### Which strain along [111] under uniaxial stress brings the birefringence of C (diamond) to a set value?

You vary the strain along [111] under uniaxial stress for C (diamond) until its birefringence comes to -0.0495 within 0.0060. The calculations run in VASP 6.6.1 with LDA. Only the settings -2.4, -1.2, 0, +1.2 and +2.4 % are available for runs.

The search begins at +2.4 %, which gives 0.0632. The first value is too high, and the setting behind it already lies at the edge of the range. The remaining candidates all lie on one side, and 0 % comes next. It yields 0.0000. Drawing a straight line through the last two results puts the target near -1.9 %. The run at -2.4 %, the nearest setting, gives -0.0504. With this result the search is complete.

The table below lists every run described above, in the order in which they were made.

```
strain (%)	birefringence, extraordinary less ordinary index
2.4	0.0632
0	0.0000
-2.4	-0.0504
```